**Crystals that contain rhodium: a search by mean nearest-neighbour distance**

The candidates are 11 crystals that contain rhodium. The goal is a mean nearest-neighbour distance of 2.6712 Å, within 0.0080 Å. We calculate the mean nearest-neighbour distance of one candidate after another, with AM05 in Quantum ESPRESSO 7.5.

Known values of the mean atomic mass for all candidates:

```
candidate          mean atomic mass (u)
FeRh (CsCl type)                     79
LiYRhSb (F-43m)                      80
Al3Rh (R-3m)                         46
AlRh (CsCl type)                     65
CdRh2Sn (Heusler)                   109
MgRh2O4 (spinel)                     42
TiRh (CsCl type)                     75
LiScRhSb (F-43m)                     69
PdRh (R-3m)                         105
InRh (CsCl type)                    109
MgRh (CsCl type)                     64
```

Among crystals that contain rhodium, earlier results link mean atomic mass and mean nearest-neighbour distance. A higher mean atomic mass mostly means a larger mean nearest-neighbour distance. We pick candidates on that basis.

Al3Rh is calculated first. Its mean nearest-neighbour distance is 2.6012 Å. The value is too low. A higher mean atomic mass should help, so we try MgRh (64 u). It gives 2.6759 Å. This crystal fits. The search stops here.